**Searching among crystals that contain magnesium for a given Debye temperature**

One at a time, candidates from 15 crystals that contain magnesium are calculated with r2SCAN+rVV10 in the unnamed plane-wave code, until one shows a Debye temperature of 401 K within 20 K. Earlier calculations give the volume per atom of each candidate, as listed below.

```
candidate     structure  volume per atom (Å³)
MgGeO3              R-3                  9.63
MgCoO3              R-3                  9.23
MgZnCd2S2O2        Amm2                 18.73
MgZnSn2O6            R3                 11.25
Mg3Al        Cu3Au type                 20.59
MgZnGe2O6            R3                  9.71
MgHfAl2O6        P4/mmm                  9.39
MgSiP2            I-42d                 20.73
MgZnCd2O4          Amm2                 14.40
MgTiO3              R3c                 10.12
MgSiAs2           I-42d                 23.20
BaMg4Si3         P4/mmm                 22.65
Mg3Cd        Cu3Au type                 21.34
MgHf2ZnO6            R3                 11.40
MgPbO3              R3c                 11.93
```

The choice is guided by a trend seen in earlier results for crystals that contain magnesium: those with a larger volume per atom mostly show a lower Debye temperature.

The calculation for MgZnSn2O6, the first candidate, gives 503 K. Too high, so MgZnCd2O4 is tried next, with a larger volume per atom of 14.40 Å³. Its result is 269 K. A straight line through the last two results puts the target at a volume per atom of about 12.62 Å³. Among the crystals left, MgPbO3 comes nearest, at 11.93 Å³, and gives 448 K. The search ended without a match. Judging by the results so far and the rule that guided the search, the wanted crystal should have a volume per atom between 11.93 Å³ and 14.40 Å³, but none of the untried candidates falls in that range. The closest result was that of MgPbO3, at 448 K.